The search covers 16 crystals of three elements, looking for a maximum instantaneous d-shell moment of 1.01 μB within 0.10 μB, and each candidate is calculated individually with PBEsol+DMFT in w2dynamics 1.1.5 on the bands of Quantum ESPRESSO 7.5. The geometries used here come from an earlier relaxation with r2SCAN. The DMFT results are for the paramagnetic state at 600 K. Earlier calculations already give the maximum lasting d-shell moment for every candidate, as listed here:

```
candidate   structure  max. lasting moment of a d shell (μB)
VInO3             R3c                                    2.0
Ga4Co3Ir        Im-3m                                    0.3
CaVO3            Pnma                                    0.4
Ti4CN2         I4/mmm                                    0.2
LuMoO4           Cmmm                                    0.9
V6AlSn           Pm-3                                    0.4
Sr3V2O7        I4/mmm                                    0.4
InNi3Sn2       P6/mmm                                    0.0
SrCrO2         P4/mmm                                    3.8
TiVO4      P2_12_12_1                                    1.0
Ti2CN            Pnnm                                    0.1
Mn3BeSe4        P-43m                                    4.8
RuGeO4           Cmmm                                    1.7
RuSiO4           Cmmm                                    0.9
W2Mo3N5         P-6m2                                    0.1
MgNi2Te3       P6_322                                    0.2
```

For crystals of three elements, earlier results show that the maximum instantaneous d-shell moment is mostly larger where the maximum lasting d-shell moment is larger, so the search follows that trend.

First up is CaVO3, with a result of 1.57 μB. That is too high, so the next candidate should have a maximum lasting d-shell moment that is smaller: InNi3Sn2, with 0.0 μB. It gives 0.96 μB. This crystal fits the requirement, so no further candidates need to be checked.